At what shear strain between [100] and [001] does the maximum zone-centre phonon frequency without LO shift of AlWS4 (Cmmm) reach 431 cm⁻¹, within 1 cm⁻¹? We answer this with MACE-MPA-0 calculations in MACE. The settings open to us are limited to 0, +1.8, +3.6 and +5.4 %.

The run at 0 % comes out at 403 cm⁻¹.

The opening run used the end setting and fell short. Only one side of the range is left to try, so the next run uses +1.8 %, giving 405 cm⁻¹.

The result moved towards the target without reaching it. Going further, to +3.6 %, gives 417 cm⁻¹.

Linearly, the target should lie near +5.7 %. The closest setting available is +5.4 %, and it gives 431 cm⁻¹.

That meets the tolerance, and the search finishes after four runs.